## Finding the biaxial strain in the (0001) plane that gives Si3Ge3N8 (R3) a set minimum direct gap

The task: find the biaxial strain in the (0001) plane that gives Si3Ge3N8 (R3) a minimum direct gap of 2.73 eV, within 0.03 eV. We calculate with PBE in VASP 6.6.1. We can run the calculation only at 0, +0.75, +1.5 and +2.25 %.

The search starts at 0 %, with a result of 2.91 eV. The first run used a setting at one end of the range and gave a value that is too high. Only settings on one side remain. The next run therefore uses +0.75 %, which gives 2.74 eV. This meets the target of 2.73 eV. The search ends.